### Which of the crystals of space group Aem2 has the formation energy I want?

The task: find among 11 crystals of space group Aem2 one whose formation energy is -0.634 eV/atom, within 0.020 eV/atom. I worked through the candidates one at a time with r2SCAN in GPAW 26.7.0. I started from the known mean atomic mass of each candidate:

<table>
<tr><th>candidate</th><th>mean atomic mass (u)</th></tr>
<tr><td>CdSnAs2</td><td>95</td></tr>
<tr><td>GaCuHg2S4</td><td>83</td></tr>
<tr><td>CdGeAs2</td><td>84</td></tr>
<tr><td>ZnCu2PbTe4</td><td>114</td></tr>
<tr><td>GaInAs2</td><td>84</td></tr>
<tr><td>CdSiAs2</td><td>73</td></tr>
<tr><td>CdPbAs2</td><td>117</td></tr>
<tr><td>CdAg2SnSe4</td><td>95</td></tr>
<tr><td>CuInS2</td><td>61</td></tr>
<tr><td>ZrZnCu2Se4</td><td>75</td></tr>
<tr><td>W2Si3Ge</td><td>87</td></tr>
</table>

Among crystals of space group Aem2, earlier results suggest that a higher mean atomic mass mostly goes with a higher formation energy. That gave me a way to choose.

I began with CdSiAs2 and got -0.158 eV/atom.

The value is too high, so the next candidate has a lower mean atomic mass: CuInS2, at 61 u, giving -0.626 eV/atom.

With this, the search is over: this crystal is the one I was after.